# A crystal with a given longitudinal speed of sound among crystals that contain palladium

This section looks for a longitudinal speed of sound of 3.73 km/s among 15 crystals that contain palladium, with a tolerance of 0.06 km/s. Calculations use PET-OMat-S in UPET and are done one by one. The table below lists the volume per atom of each candidate from earlier calculations.

```
candidate,volume per atom (Å³)
AlFe4Pd2Bi (R3m),15.0
Pd3PtGe4 (Cmc2_1),16.7
Co2Ni2Pd (R-3m),11.9
ScPd7As2 (I4/mmm),16.7
NiPd2WSi2 (P3m1),13.7
Fe2NiPd5 (I4/mmm),14.1
Fe2CoPd (Cmmm),12.7
YPdBi (half-Heusler),25.5
MnFe3Co2Pd2 (P4mm),12.9
Pd2PtIrSi4 (Pm),15.0
MnCoPd3Pt3 (P-4m2),14.8
YPd3 (Cu3Au type),17.6
FePd3 (Pmmm),14.7
BaPd2Bi2 (P4/mmm),28.0
MnNiPd2 (Pmm2),13.9
```

Earlier results for crystals that contain palladium show that those with a larger volume per atom mostly have a lower longitudinal speed of sound. This guides the choice.

1. We start with Fe2CoPd, which gives 5.13 km/s.
2. To bring the value down, a crystal with a larger volume per atom is chosen. This is YPdBi (25.5 Å³), which gives 3.76 km/s.

This meets the target of 3.73 km/s. The search ends here.